**Search among crystals of space group Fm-3m for a target shear modulus**

Among 10 crystals of space group Fm-3m, I searched for one with a shear modulus within 2 GPa of 63 GPa, calculating the candidates one at a time with MACE-MPA-0 in MACE. The table below lists the formation energy of each candidate, taken from earlier calculations.

<table>
<tr><th>candidate</th><th>formation energy (eV/atom)</th></tr>
<tr><td>Sr2ZrSnO6</td><td>−2.870</td></tr>
<tr><td>Ga8PN7</td><td>0.104</td></tr>
<tr><td>Sr2HfSiO6</td><td>−3.266</td></tr>
<tr><td>Sr2TiReO6</td><td>−2.738</td></tr>
<tr><td>LaYGa2O6</td><td>−2.684</td></tr>
<tr><td>Ba2GaOsO6</td><td>−2.095</td></tr>
<tr><td>SrCaRu2O6</td><td>−1.844</td></tr>
<tr><td>NaZr2BiO6</td><td>−2.499</td></tr>
<tr><td>KYHf2O6</td><td>−3.214</td></tr>
<tr><td>Sr2LiReO6</td><td>−2.482</td></tr>
</table>

I relied on a trend seen in earlier results for crystals of space group Fm-3m: where the formation energy is higher, the shear modulus mostly falls. For the first candidate, Sr2TiReO6, the shear modulus is 76 GPa. That is too high, so I turned next to a crystal with a higher formation energy: Ba2GaOsO6, whose formation energy is −2.095 eV/atom. It gives 64 GPa. So this is the crystal that the search was meant to find, reached after two runs.